This section seeks the thickness of a film with (11-20) faces for which Mg4Se3S (P-6m2) attains a minimum direct gap of 2.11 eV, allowing a deviation of 0.01 eV. The minimum direct gap is calculated with LDA using VASP. The crystal structures used in these calculations had previously been relaxed with r2SCAN. Runs were possible at 4.5, 6.7, 8.9 and 11.1 Å only, and the discussion below is confined to these settings.

The first calculation, at 11.1 Å, gives 2.04 eV.

The value obtained at the extreme setting used first is too low. This leaves only the settings on one side to be examined, beginning with 8.9 Å, for which the calculation gives 2.12 eV.

The deviation from the target is within the tolerance. The search is accordingly complete after two runs.